Among 10 crystals that contain fluorine, which one has a band gap of 6.5 eV to within 0.2 eV? I find out by calculating candidates one by one with PBE, in GPAW. The structures used here had been relaxed beforehand with r2SCAN, not with the method of the calculations themselves. Each candidate's mean atomic mass is given below. These values are known before the search starts.

```json
[
  {"candidate": "AlTlF4 (P4/mmm)", "mean atomic mass (u)": 51.23},
  {"candidate": "SnPbI2F2 (P4mm)", "mean atomic mass (u)": 102.95},
  {"candidate": "Ta2F (Fmmm)", "mean atomic mass (u)": 126.97},
  {"candidate": "YSeF (R-3m)", "mean atomic mass (u)": 62.29},
  {"candidate": "SnPbBr2F2 (P4mm)", "mean atomic mass (u)": 87.29},
  {"candidate": "YAlF6 (P4/mmm)", "mean atomic mass (u)": 28.73},
  {"candidate": "Cd4H5F3 (P-43m)", "mean atomic mass (u)": 42.64},
  {"candidate": "K2SiF6 (Fm-3m)", "mean atomic mass (u)": 24.47},
  {"candidate": "CsRbZrF6 (P-3m1)", "mean atomic mass (u)": 47.07},
  {"candidate": "ScCuF4 (R-3m)", "mean atomic mass (u)": 30.75}
]
```

For crystals that contain fluorine, earlier results show that a smaller band gap mostly comes with a higher mean atomic mass. This guides my choice among the candidates.

The first candidate is SnPbBr2F2, and its band gap comes out as 2.1 eV.

The value falls short of the target. Next comes ScCuF4, with a lower mean atomic mass of 30.75 u, and it gives 0.8 eV.

Contrary to the rule of thumb, ScCuF4 lands further from the target. The mean atomic mass evidently does not decide everything, and the search goes on. To bring the value up I take K2SiF6, whose mean atomic mass of 24.47 u is lower. It yields 7.7 eV.

Drawing a straight line through the two latest results, I expect the target at a mean atomic mass of roughly 25.56 u. Among those left, YAlF6, at 28.73 u, is nearest, and I obtain 6.5 eV.

This crystal fits 6.5 eV, and it ends the search after four runs.